## Choosing one of the sheets that contain oxygen by its ionisation energy

My aim was to find a crystal among 12 sheets that contain oxygen with an ionisation energy of 5.922 eV, allowing a deviation of 0.060 eV. Each candidate was calculated separately with LDA in GPAW. Before these calculations, I had relaxed the crystal structures with rev-vdW-DF2.

The following table shows the band gap of the candidates, as known from earlier calculations.

```
candidate          form  band gap (eV)
PbHClO     single layer           3.21
Sn2PbO3    single layer           2.57
BiIO           2 layers           1.41
TiGeO3     single layer           1.80
WO2            2 layers           1.19
GeSiO3         2 layers           3.14
HfSnO3         2 layers           2.53
SnO        single layer           2.48
MgPbO2         4 layers           1.93
MoBr2O2    single layer           0.92
PbSeO3         2 layers           3.10
MoO3           3 layers           1.48
```

Among sheets that contain oxygen, a larger band gap mostly goes with a lower ionisation energy, according to earlier results. This helped me decide which candidate to try.

I began the search with SnO and obtained 5.667 eV.

To bring the result up, I went to MgPbO2, which has a smaller band gap (1.93 eV). Its result was 4.569 eV.

Against my expectation, MgPbO2 moved the result away from the target. So other things besides the band gap must play a role, and I carried on. Since the result was below the target, I moved to a smaller band gap and tried MoBr2O2 (0.92 eV), which gave 6.795 eV.

From a linear estimate based on the last two results, the target should lie near a band gap of 1.32 eV. The closest remaining candidate was BiIO, at 1.41 eV, which gave 6.504 eV.

The value was too high. I therefore picked TiGeO3, with a larger band gap of 1.80 eV, and got 5.929 eV.

This crystal matches the target of 5.922 eV within the tolerance, which ended my search.